The aim of this search is to identify, among 8 single layers, one whose effective hole mass equals 0.46 mₑ to within 0.06 mₑ. Each candidate was calculated individually with GPAW at the revPBE level. The crystal structures had previously been relaxed with PBEsol. Each candidate's band gap is already known from earlier calculations, and the values are tabulated as follows.

| candidate | band gap (eV) |
|---|---|
| HfO2 | 5.0 |
| Pb3ICl5 | 3.0 |
| HfS2 | 1.2 |
| HfSe2 | 0.4 |
| HfSn2S6 | 1.1 |
| BiSbAs2Te3Se3 | 0.7 |
| SbAs3Te3Se3 | 0.7 |
| Bi3SbTe3Se3 | 0.9 |

Earlier results for single layers show that those with a larger band gap mostly have a larger effective hole mass, and this trend was used to guide the choice of candidates.

Starting with HfO2, the calculated effective hole mass is 1.63 mₑ. Being above the target, this result points to a smaller band gap. Pb3ICl5, with 3.0 eV, was therefore calculated next and gives 2.15 mₑ. For Pb3ICl5, the value departs from the target instead of approaching it. The band gap alone therefore does not account for the trend. As the result exceeds the target, we turned to HfSe2, whose band gap is smaller (0.4 eV). The calculated value is 0.16 mₑ. From the last two results, a linear estimate gives a band gap of approximately 0.8 eV. Among the candidates not yet calculated, Bi3SbTe3Se3 (0.9 eV) is nearest, and its value is 0.49 mₑ. Its value matches the target of 0.46 mₑ within the tolerance, so this is the crystal being looked for.